The aim here is to find the strain along [001] under uniaxial stress at which Ga3In3As5P (Pmm2) has a minimum direct gap of 1.447 eV, within 0.005 eV. The calculations use PBEsol0 in VASP 6.6.1. The crystal structures were relaxed with r2SCAN before these calculations. We only have calculations at -0.75, 0, +0.75 and +1.5 %, so those are the settings to choose from.

We start at 0 %, which gives 1.514 eV. Too high so far. To see which way the value moves, we add a run at +1.5 %, which gives 1.446 eV. That is within the tolerance, so the search stops here. By interpolation between runs, the setting for exactly 1.447 eV is about +1.478 %.